**Choosing among crystals that contain magnesium by their effective hole masses**

Which of 12 crystals that contain magnesium has an effective hole mass of 0.5 mₑ, within 0.1 mₑ? The effective hole mass is calculated with r2SCAN in VASP, one candidate at a time. We begin from earlier calculations, which give the following band gap for the candidates.

| candidate | structure | band gap (eV) |
|---|---|---|
| MgInBiH6 | P3m1 | 0.69 |
| Mg4CdS5 | R3m | 2.84 |
| Mg2SiGeAs4 | I-4 | 1.45 |
| Mg2SeS | Cm | 3.59 |
| MgBrF | P6_3/mmc | 4.65 |
| Mg3ZnS4 | P3m1 | 3.31 |
| MgCd4HgSe6 | Cm | 1.00 |
| CaMg3Te8 | R-3 | 1.58 |
| Mg2Cd6Se5S3 | Cm | 1.48 |
| Mg3Zn3Cd2Te8 | Cmm2 | 1.97 |
| MgPb2Te2Se | I4/mmm | 1.01 |
| MgPbSeS | P-6m2 | 1.02 |

In crystals that contain magnesium, as earlier results show, the effective hole mass is mostly larger where the band gap is larger. This points to which candidate to take.

1. Our first choice is MgPbSeS, and its effective hole mass is 0.3 mₑ.
2. To bring the value up, we pick a crystal whose band gap is larger: CaMg3Te8, at 1.58 eV. The result is 0.5 mₑ.

This crystal meets the target of 0.5 mₑ within the tolerance, so it is the one we wanted.